Which of 15 point defects in crystals that contain germanium has a maximum gap near the Fermi level of 1.95 eV, within 0.10 eV? The maximum gap near the Fermi level is calculated for one candidate at a time, with PBEsol in Quantum ESPRESSO. Earlier calculations provide the distance to the site's neighbours of every candidate. The values are shown below.

\begin{tabular}{lrrr}
\hline
candidate & crystal structure & defect & mean distance to neighbours (Å) \\
\hline
GeO2 & Pbcn & Si-doped, cell of 24 atoms & 1.812 \\
Si3GeO8 & C2/m & 6.25\% N & 1.826 \\
SiGeSn2O8 & Cmmm & In-doped, cell of 48 atoms & 2.122 \\
Hf2GeO6 & C222 & In-doped, cell of 36 atoms & 2.013 \\
GeC3O8 & C2 & 12.5\% N & 1.457 \\
SiGeN2O & Cm & P-doped, cell of 30 atoms & 2.215 \\
Cd4SiGeO8 & P3m1 & 12.5\% F & 1.653 \\
ZnCdSiGeO6 & R3 & Ga-doped, cell of 40 atoms & 1.978 \\
Si2GeN4 & I-42d & B-doped, cell of 28 atoms & 1.596 \\
ZrGeO4 & I4\_1/a & 10\% Si & 1.671 \\
CdCu2GeS4 & Pmn2\_1 & 6.25\% Br & 2.626 \\
Ge3N4 & I-43d & S-doped, cell of 28 atoms & 2.246 \\
SiGeO4 & I4\_1md & Sb-doped, cell of 36 atoms & 2.035 \\
TlAgGeF6 & F-43m & V-doped, cell of 36 atoms & 1.852 \\
Si3Ge3N8 & R3 & S-doped, cell of 28 atoms & 2.195 \\
\hline
\end{tabular}

Earlier results for point defects in crystals that contain germanium show that those with a larger distance to the site's neighbours mostly have a smaller maximum gap near the Fermi level. This was used to guide the choice of candidates. The first candidate is ZrGeO4 with 10% Si, and its maximum gap near the Fermi level comes out as 3.94 eV. The last value lies above the target. Moving to a larger distance to the site's neighbours, P-doped SiGeN2O (2.215 Å) is calculated, and 1.83 eV is obtained. A straight line through the last two results puts the target at a distance to the site's neighbours of about 2.184 Å. Of the remaining candidates, S-doped Si3Ge3N8 comes closest (2.195 Å), and it gives 2.01 eV. The target 1.95 eV is thereby met, so this crystal was taken as the one looked for.